# Shear modulus among crystals of the CsCl type

For 15 crystals of the CsCl type, the shear modulus is calculated successively with MACE-MPA-0 in MACE until one is found with a value of 31 GPa, within 3 GPa. Earlier calculations provide the mean nearest-neighbour distance of each candidate, as listed in the following table.

```
candidate	mean nearest-neighbour distance (Å)
MnW	2.585
TiFe	2.559
YAu	3.125
TiRu	2.665
ZrOs	2.849
AgPb	3.183
InNi	2.726
LiHg	2.885
NbMo	2.800
LuMg	3.233
YRh	2.979
MnCo	2.490
AlRh	2.599
MnAu	2.786
ZnNi	2.503
```

The choice of candidates rests on earlier findings for crystals of the CsCl type, according to which their mean nearest-neighbour distances and shear moduli mostly vary in opposite directions.

Starting with AgPb, the calculated shear modulus amounts to 4 GPa.

The value lies below the target. The next candidate is therefore YRh, with a smaller mean nearest-neighbour distance of 2.979 Å, and its calculation yields 39 GPa.

The value lies above the target. The next candidate is therefore YAu, with a larger mean nearest-neighbour distance of 3.125 Å, and its calculation yields 33 GPa.

The result matches the target of 31 GPa, so this crystal is the one sought, found after three runs.